# Finding the biaxial strain in the (110) plane that gives Ca3Hg2 (P4/mbm) a wanted mean nearest-neighbour distance

For Ca3Hg2 (P4/mbm), the mean nearest-neighbour distance is to be brought to 3.2584 Å, within 0.0006 Å, by choosing the biaxial strain in the (110) plane. Calculations with PBE in the unnamed plane-wave code at different settings settle the question. Calculations are available only at -0.75, 0, +0.75 and +1.5 %, so the answer has to be chosen from among these settings.

Starting at 0 %, the result is 3.2513 Å. As the value we have is too low, we use the fact that stretching a crystal usually moves its atoms apart to decide where to go next. This points to +0.75 %, for which the calculation gives 3.2572 Å. Since the last step helped without reaching the target, we continue in the same direction to +1.5 %. The result is 3.2587 Å. This meets the target of 3.2584 Å within the tolerance, which ends the search. By interpolation between the runs, the exact target of 3.2584 Å corresponds to about +1.350 %.